At what pressure does the volume per atom of MgGeN2 (P3m1) reach 12.029 Å³, within 0.030 Å³? Calculations with PBEsol in GPAW were used to find out. Calculations are available only at the following settings: 0, 2, 4, 6 and 8 GPa.

A first calculation at 2 GPa yields 11.866 Å³. The value so far is too low. Since pressure lowers the volume per atom, the next setting to try is 0 GPa, which gives 12.031 Å³. This is within the tolerance of the target, so the search stops here after two runs.